A series of PET-OMAD-S calculations in UPET was undertaken to establish the strain along [110] under uniaxial stress at which the transverse strain of ZnIn2O4 (spinel) lies within 0.1 % of 0.4 %. The available settings are limited to -2, -1, +1 and +2 %, and calculations at intermediate values are not possible.

The initial run was made at +2 % and produced −0.6 %. Because a crystal that is stretched in one direction usually shrinks across it, a value that is too low indicates which side of the range to pursue. The run at −1 % was chosen on that basis and yields 0.3 %. The search is therefore complete, having required two runs in total.